# Search among crystals that contain molybdenum for a target shear modulus

Runs with SevenNet-l3i5 in SevenNet 0.13.0 are used to find a crystal with a shear modulus of 91.6 GPa, within 2.0 GPa. There are 9 crystals that contain molybdenum to choose from, and they are calculated one at a time. The volume per atom of each candidate is known from earlier calculations. The table lists these values.

\begin{tabular}{lrr}
\hline
candidate & structure & volume per atom (Å³) \\
\hline
WMoSi2Ge2 & P4mm & 14.5 \\
ZrMoS8 & P422 & 19.7 \\
Hf3Mo3Sn2 & R32 & 18.9 \\
MnMoB8 & P2/m & 8.1 \\
Hf2TiMoSi4 & Pm & 15.8 \\
MoSi2C3 & Imm2 & 11.2 \\
ZrPd6Mo & Pmm2 & 16.0 \\
TiMo3 & Cmmm & 16.0 \\
HfMo2N3 & P6\_3/mmc & 11.0 \\
\hline
\end{tabular}

Among crystals that contain molybdenum, a larger volume per atom mostly goes with a lower shear modulus. The search uses this to pick candidates.

ZrMoS8 is calculated first. It gives 25.6 GPa. This result is too low. A crystal with a smaller volume per atom is therefore next. This is HfMo2N3, with a volume per atom of 11.0 Å³. It gives 92.8 GPa. This value is close enough to the target. No further crystal is checked.